For BaNi2As2 (C2/m), we look for the biaxial strain in the (001) plane that brings the strain normal to the plane to -1.06 %, allowing a deviation of 0.20 %, and we do so by running PBE calculations in VASP. Here the choice is limited: a run can be performed at -2, -1, +1 and +2 %, and at no other setting.

The search opens with a run at +2 %, which gives -1.40 %.

So far the result is too low. Physics tells us that a crystal that is stretched in a plane usually gets thinner across it, and following that hint we move to +1 %, where the value comes out at -0.99 %.

The result therefore lies close enough to the target of -1.06 %, and we stop after two runs.